The aim is to find the biaxial strain in the (10-10) plane at which MgZn8CdSe10 (P3m1) attains a volume per atom of 24.5 Å³, to within 0.1 Å³. Calculations with r2SCAN in VASP 6.6.1 provide the answer. We restrict the runs to -1.5, 0, +1.5 and +3 %, and no intermediate settings are computed.

We begin at +1.5 % and obtain 24.1 Å³.

The value so far is too low. Since stretching a crystal usually gives it more volume, the search moves to +3 %, which gives 24.5 Å³. This is within the tolerance of the target value, so the search ends.